Which of 13 crystals of four elements has a density of 4.95 g/cm³, within 0.30 g/cm³? To answer this, the density is calculated candidate by candidate at the PBEsol level using VASP.

Each candidate is listed below together with its mean atomic mass, which is known beforehand.

| candidate | structure | mean atomic mass (u) |
|---|---|---|
| TaInSn2O6 | Fm-3m | 62.9 |
| GeSb2Te2Se2 | Imm2 | 104.2 |
| CrCoPt2O4 | C2/m | 70.6 |
| PtGeTeS | R3m | 106.8 |
| ScZn2InO5 | P6_3/mmc | 41.2 |
| Sc4Al3InN8 | P2/m | 30.5 |
| Sr3Hf2SnO9 | P-3m1 | 58.8 |
| TaNbSiC | Pmm2 | 78.5 |
| Hf2CoPt3Si4 | C222 | 111.3 |
| CoPdBiAs | Pmm2 | 112.3 |
| CdSnSbBr | Pmmn | 108.2 |
| CsLiBi2O6 | R3 | 65.4 |
| ScAlFe2O6 | R3 | 28.0 |

Earlier results for crystals of four elements indicate that those with a higher mean atomic mass mostly also have a higher density, and this trend guides the choice of candidates. The search starts with PtGeTeS, yielding 9.05 g/cm³. The result is above the target, so Sr3Hf2SnO9, with a lower mean atomic mass of 58.8 u, is calculated next and gives 7.17 g/cm³. With the value too high, a lower mean atomic mass is sought, and ScAlFe2O6 (28.0 u) is selected. It returns 4.69 g/cm³. This crystal thus satisfies the target, and the search ends after three runs in total.